Minimum optical phonon frequency of ScInN2 (R-3m) as a function of biaxial strain in the (10-10) plane

I ran PBEsol in VASP to find the biaxial strain in the (10-10) plane at which ScInN2 (R-3m) reaches a minimum optical phonon frequency of 103 cm⁻¹. The tolerance was 2 cm⁻¹. The runs are limited to 0, +1, +2 and +3 %.

Starting at 0 %, I got 133 cm⁻¹. My first run sat at the very end of the available settings. Its value came out too high. So the search can only move in one direction. I ran +2 % next. The result is 110 cm⁻¹. The linear estimate from the last two runs is about +2.6 %. I used +3 %, the closest setting, and got 98 cm⁻¹. Between the neighbouring settings +2 % and +3 %, the result passes through 103 cm⁻¹. Neither of them lands within the tolerance, though. +3 % comes closest, with 98 cm⁻¹. If the result changed linearly between them, the target would sit at roughly +2.6 %.